# Searching crystals that contain hafnium for a wanted effective electron mass

Goal: among 9 crystals that contain hafnium, one with an effective electron mass of 0.644 mₑ, within 0.010 mₑ. I run r2SCAN in GPAW on the candidates one after the other. I used structures relaxed beforehand with PBE.

I collected the minimum direct gap of the candidates from earlier calculations:

| candidate | structure | minimum direct gap (eV) |
|---|---|---|
| Hf3GeO8 | Cmmm | 2.921 |
| Sr2HfSnO6 | I4/m | 4.647 |
| SrHfO3 | cubic perovskite | 4.628 |
| Hf2GeO6 | C222 | 5.024 |
| CaHfO3 | cubic perovskite | 4.595 |
| HfSiO4 | F-43m | 5.364 |
| HfO2 | I4_1/amd | 5.228 |
| ZrHfO4 | P-4m2 | 4.887 |
| ZrHfPb2O6 | P4mm | 3.045 |

I go by a trend among crystals that contain hafnium: a larger minimum direct gap usually comes with a larger effective electron mass.

The first candidate is Hf2GeO6, and its effective electron mass comes out as 0.618 mₑ.

That is too low, so next is a crystal with a larger minimum direct gap: HfO2, at 5.228 eV. It gives 0.629 mₑ.

Too low. I moved to HfSiO4, whose minimum direct gap is larger (5.364 eV), and got 0.643 mₑ.

That matches 0.644 mₑ within tolerance, so I have my crystal.